Searching among crystals of space group Cm for a crystal with a given formation energy

Here I look among 11 crystals of space group Cm for one with a formation energy of -1.636 eV/atom within 0.070 eV/atom, calculating each candidate in turn with r2SCAN in VASP 6.6.1.

Earlier calculations give the mean nearest-neighbour distance of each candidate, as listed below.

```
candidate	mean nearest-neighbour distance (Å)
Si2Ge2SnPb	2.481
W3Si4Ge2	2.603
Ga3InAs2P2	2.404
Bi3AsTe5Se	2.936
Al2Ga2PN3	1.979
In8CdHgSb8Se2	2.769
In4NiAg6Au	2.834
AlGa2In2As4P	2.465
ZrHfTi2MoN5	2.127
Si2Ge3Sn	2.431
Ta2Nb4O15	1.922
```

I choose using a trend from earlier results for crystals of space group Cm: where the mean nearest-neighbour distance is larger, the formation energy is mostly higher as well.

1. The first candidate is Si2Ge2SnPb. Its formation energy is 0.171 eV/atom.
2. Too high. I move to a smaller mean nearest-neighbour distance and choose Ta2Nb4O15 (1.922 Å), which gives -2.953 eV/atom.
3. A linear estimate from the last two results gives a mean nearest-neighbour distance of about 2.158 Å. The closest remaining candidate is ZrHfTi2MoN5 (2.127 Å), which yields -1.646 eV/atom.

The result is within the tolerance, so this is the crystal I wanted.